Which of 11 crystals that contain ruthenium has a mean nearest-neighbour distance of 2.11 Å, to within 0.03 Å? We calculate the mean nearest-neighbour distance one candidate at a time with revTPSS in VASP.

We already know the mean atomic mass of all candidates. It is listed here.

```
candidate	mean atomic mass (u)
Al3Ru2W3 (Pmm2)	104
LiGa2Ru (Heusler)	62
RhRu (R-3m)	102
ZrRuSi (P-62m)	73
TaRu3W4 (P4/mmm)	152
NbRu (CsCl type)	97
CoNiRu (Cm)	73
TaRu (P4/mmm)	141
Ta3Al3Ru2 (Pmm2)	103
Al4NiPtRu2 (R-3m)	70
RuO2 (rutile)	44
```

Among crystals that contain ruthenium, a higher mean atomic mass has in earlier results mostly gone with a larger mean nearest-neighbour distance, and we use this to pick the next candidate.

The first candidate is Ta3Al3Ru2, and its mean nearest-neighbour distance comes out as 2.65 Å.

The result is above the target. Next is RuO2, with a lower mean atomic mass of 44 u, which gives 1.94 Å.

A straight line through the last two points reaches the target at a mean atomic mass near 58 u. The best match left is LiGa2Ru, with a mean atomic mass of 62 u, which gives 2.59 Å.

We did not find the crystal we were looking for. The results and the guiding rule narrow the mean atomic mass down to the range from 44 u to 62 u, yet no untried candidate on our list sits inside it. Of everything computed, RuO2's value of 1.94 Å came closest.